Using UPET 0.3.1 with PET-OMAD-S, the elastic constant C33 was computed candidate by candidate to find which of 14 crystals that contain vanadium comes to 270.56 GPa within 10.00 GPa.

From earlier calculations, the formation energy is already known for every candidate. These values are collected below.

```
candidate          formation energy (eV/atom)
NbVSi (P3m1)                             0.03
V6SbN2 (P312)                           -0.37
VN (NiAs type)                          -1.30
V6AsN2 (P312)                           -0.63
VSi5C6 (P-4m2)                          -0.14
Ti2VCN2 (I4mm)                          -1.40
V6BiN2 (P312)                           -0.25
Ta3NbV2N6 (P321)                        -1.24
TaVWC3 (P3m1)                           -0.33
HfNbV2N4 (P-6m2)                        -1.37
HfTiVN3 (P3m1)                          -1.66
HfVMoC2 (R3m)                           -0.50
Ti8VAlC3N3 (P3m1)                       -1.16
HfVN2 (P-6m2)                           -1.49
```

Since, for crystals that contain vanadium, a higher formation energy has mostly been found together with a lower elastic constant C33, this trend served as a guide for the choice.

To begin, V6SbN2 is taken, giving an elastic constant C33 of 301.98 GPa. The value lies above the target. The search therefore moves to V6BiN2, whose formation energy of -0.25 eV/atom is higher, and obtains 271.02 GPa. This matches 270.56 GPa within the tolerance, and the search ends with this crystal.